Calculations with r2SCAN+D3(BJ) in the unnamed plane-wave code are made one candidate at a time, to find which of 13 crystals of space group I-4 has a formation energy of -1.352 eV/atom, within 0.100 eV/atom. Each candidate's mean nearest-neighbour distance has been calculated before, and the values are listed below.

\begin{tabular}{lr}
\hline
candidate & mean nearest-neighbour distance (Å) \\
\hline
ScNbS4 & 2.31 \\
LiIn2AgTe4 & 2.75 \\
NbAsS4 & 2.31 \\
Mg2SiGeN4 & 1.84 \\
Zn2GeSnAs4 & 2.46 \\
Zn2SiGeSb4 & 2.60 \\
ZnCu2GeTe4 & 2.56 \\
ZrHfNbVO8 & 1.95 \\
YScV2O8 & 1.81 \\
ZrHfSiGeO8 & 1.78 \\
LiIn2AgSe4 & 2.56 \\
HfGe5N8 & 1.85 \\
Hf2SiGeO8 & 1.78 \\
\hline
\end{tabular}

Guided by earlier results for crystals of space group I-4, the search relies on the finding that those with a larger mean nearest-neighbour distance mostly show a higher formation energy.

The search starts with Zn2GeSnAs4, which gives -0.226 eV/atom. Too high, then. Next is ScNbS4, whose mean nearest-neighbour distance of 2.31 Å is smaller, and it yields -1.326 eV/atom. This is the crystal the search was looking for, found after two runs.